The target is an ionisation energy of 4.576 eV for SiGe (zinc blende), within 0.020 eV. The setting to vary is the thickness of a hydrogen-capped film with (110) faces. Each run uses PBEsol in Quantum ESPRESSO. We can run the calculation at 3.9, 5.9, 7.9 and 9.8 Å only.

At 5.9 Å, the first run gives 4.693 eV. The value is above the target. The direction is not yet known. A second run at 9.8 Å gives 4.496 eV. Between 5.9 Å and 9.8 Å the target is crossed. The next setting is 7.9 Å. It gives 4.564 eV. This is within the tolerance. The search ends.